A search by work function among films with (110) faces that contain iridium

Which of these 12 films with (110) faces that contain iridium has a work function of 3.667 eV, within 0.050 eV? Each candidate is calculated in turn, with r2SCAN in the unnamed plane-wave code.

We start from known values. Earlier calculations give the following mean nearest-neighbour distance for the candidates:

```
candidate	crystal structure	film	mean nearest-neighbour distance (Å)
Ni2Ir7Ru5Si14(110)	–	15 Å, Ni at the surface	2.44
LaIrP(110)	I4_1md	5.8 Å	2.51
Sc2PtIr(110)	P4/mmm	4.5 Å	2.66
Al2CuIr(110)	Cmme	8.7 Å	2.50
In2Ir(110)	antifluorite	8.9 Å	2.70
IrRuSiGe(110)	P4mm	8.2 Å	2.50
IrGeP(110)	Pmn2_1	10.1 Å	2.33
Co2Ir7Ru5Si14(110)	–	15 Å, Co at the surface	2.44
ZnAlIr4B4(110)	C2/m	11.3 Å	2.17
IrRuSi2(110)	P4/mmm	14.8 Å	2.46
TiNbIrRu(110)	–	9 Å, Ir at the surface	2.63
Pd2Ir7Ru5Si14(110)	–	15 Å, Pd at the surface	2.45
```

For films with (110) faces that contain iridium, a larger mean nearest-neighbour distance mostly goes with a smaller work function. We use this to pick the next candidate.

1. The search begins with IrRuSi2(110), whose work function is 4.855 eV.
2. The result is above the target. So the next pick is Sc2PtIr(110), with a larger mean nearest-neighbour distance of 2.66 Å. It gives 3.684 eV.

The tolerance is met, so this is the crystal we wanted.